Target: a volume per atom of 13.87 Å³ for BaSrZrTiO6 (F-43m), within 0.02 Å³, to be reached by adjusting the strain along [001] under uniaxial stress. Runs use rev-vdW-DF2 in CP2K. Calculations are available at 0, +1.5, +3 and +4.5 % and at no other settings.

Starting at 0 %: 13.63 Å³. Stretching a crystal usually gives it more volume. With the current value too low, that points to +1.5 %, which gives 13.75 Å³.

The last two runs give a linear estimate of about +3.0 %. Nearest available: +3 %, with 13.86 Å³. The search ends with this run, as the result lies within the tolerance.